**Searching among crystals that contain zirconium for a target band gap**

This search goes through 13 crystals that contain zirconium looking for a band gap of 0.4 eV (tolerance 0.1 eV). Each candidate is calculated on its own, using HSEsol in VASP. The crystal structures were relaxed beforehand with PBE+D3(BJ).

The mean atomic mass of each candidate is already known:

```
candidate   structure  mean atomic mass (u)
ZrHfS4           P2/m                  66.3
ZrHfS4          P-3m1                  66.3
ZrAsBr           P3m1                  82.0
Zr4SeS7            Pm                  55.7
ZrCl4            P2/c                  46.6
ZrHf3Se8        P-3m1                 104.9
ZrWS4           P-6m2                  67.2
ZrPtSe2S2          Pm                  84.7
ZrSn3Se8        P-3m1                  89.9
Zr3HfSe8        P-3m1                  90.3
ZrNCl            R-3m                  46.9
ZrHfPt2Se8       C2/m                 107.6
ZrSe2       CdI2 type                  83.1
```

The choice is guided by earlier results for crystals that contain zirconium, where a higher mean atomic mass mostly came with a smaller band gap.

1. We started with ZrHf3Se8. Its band gap comes out at 0.8 eV.
2. Since the value exceeds the target, the next candidate is ZrHfPt2Se8, whose mean atomic mass is higher at 107.6 u. Its result is 0.4 eV.

That settles it: this is the crystal we were looking for.